At which share of P replaced by As does the volume per atom of AlP (R-3m) reach 22.2 Å³, within 0.2 Å³? We answer this with PBE calculations in GPAW 26.7.0. In this exercise, calculations are limited to 0, 25, 50, 75 and 100 %.

Our first run is at 0 %. The result is 21.5 Å³. Our first run sat at the end of the range of settings, and its value came out too low. Only settings on one side remain, so we try 50 % next, which gives 23.0 Å³.

A straight line through the last two runs reaches the target at about 23 %. The nearest available setting is 25 %, which gives 22.2 Å³. The result is within the tolerance, and the search is finished after three runs.